Locating a chosen effective electron mass among crystals of four elements

We screen 9 crystals of four elements for an effective electron mass of 0.83 mₑ, with a tolerance of 0.03 mₑ. Each calculation uses PBE in SIESTA 5.4.2 and treats a single candidate.

Previous calculations provide the minimum direct gap for all candidates. The table below collects them.

| candidate | structure | minimum direct gap (eV) |
|---|---|---|
| K4ZnAsP | R3m | 0.913 |
| Mg2ZnSe2S | I-4m2 | 2.123 |
| KYHf2O6 | Fm-3m | 2.501 |
| CdHgW2O8 | P2 | 2.575 |
| HfSiGe2O8 | P3 | 3.521 |
| ScAl2GaS6 | R3 | 1.882 |
| Zn4CdSe4S | R3m | 0.850 |
| LuScIn2N4 | Cm | 0.994 |
| LaMg2SbO6 | R-3 | 2.997 |

Previous results on crystals of four elements indicate that the effective electron mass is mostly larger where the minimum direct gap is larger. The search relies on this trend.

We compute LaMg2SbO6 first and obtain 0.46 mₑ.

The result is too low. We therefore pick a crystal with a larger minimum direct gap: HfSiGe2O8, at 3.521 eV. It gives 0.83 mₑ.

The target is met by HfSiGe2O8, with 0.83 mₑ. The search used two runs in total.